Finding the right biaxial strain in the (001) plane for a chosen density in HfSiC2 (Cm)

At which biaxial strain in the (001) plane does the density of HfSiC2 (Cm) reach 8.4 g/cm³, within 0.1 g/cm³? Calculations with PET-MAD-S 1.6 in UPET can answer this. Runs were possible at a fixed set of settings only. These were -3, -2, -1 and 0 %.

The first run is at 0 %. It gives 8.0 g/cm³.
It is known that stretching a crystal usually lowers its density. With the value too low, the search turns to -2 %. The result there is 8.2 g/cm³.
That step went the right way but not far enough. So we go on to -3 %. It gives 8.4 g/cm³.
This is close enough to the target of 8.4 g/cm³. The search stops after three runs.